## Biaxial strain in the (001) plane required for a chosen in-plane stress in Mn6GaInC2 (P4/mmm)

We looked for the biaxial strain in the (001) plane that brings the in-plane stress of Mn6GaInC2 (P4/mmm) to 7.598 GPa (tolerance 0.900 GPa), calculating with MACE-MPA-0 in MACE. We can carry out calculations at -3, -1.5, +1.5 and +3 %, and at no other settings.

Starting at +1.5 %, we obtain 4.308 GPa. So far the result is too low, and more stretching needs more tensile stress. That points to +3 %, which gives 7.852 GPa. That falls within the tolerance, which ends the search after two runs. By interpolation, the value 7.598 GPa itself lies at about +2.89 %.